Calculations with PBE in GPAW 26.7.0 were used to find the thickness of a film with (11-20) faces at which HfNbCN (R3m) attains a surface energy of 2.888 J/m², within 0.002 J/m². The settings available for the runs are limited to 4.8, 6.4, 8 and 9.6 Å.

A first run was made at 4.8 Å and gave 2.939 J/m².

Since the first run, at the outermost setting, gave too high a value, only one direction was left open. Accordingly, 8 Å was examined next, and 2.883 J/m² was obtained.

Since the target falls between the values obtained at 4.8 Å and 8 Å, the next run was placed at 6.4 Å, giving 2.887 J/m².

This lies within the tolerance, and the search was ended after three runs.